Finding the share of Cd replaced by Hg that gives CdCN2 (R-3m) a set density

The question is which share of Cd replaced by Hg brings the density of CdCN2 (R-3m) to 5.7 g/cm³, within 0.1 g/cm³. Each run uses PBEsol in SIESTA. Only the settings 0, 33.3, 66.7 and 100 % are available for runs.

A first calculation at 66.7 % yields 6.4 g/cm³. That is too high, and one run does not show which way to go. A second run at 100 % gives 7.1 g/cm³. On a straight line through the last two points, the target lies at about 33 %. A run at the nearest setting, 33.3 %, gives 5.6 g/cm³. The result lies within tolerance, and the search is complete after three runs.

Table of runs, in order of execution:

| share replaced (%) | density (g/cm³) |
|---|---|
| 66.7 | 6.4 |
| 100 | 7.1 |
| 33.3 | 5.6 |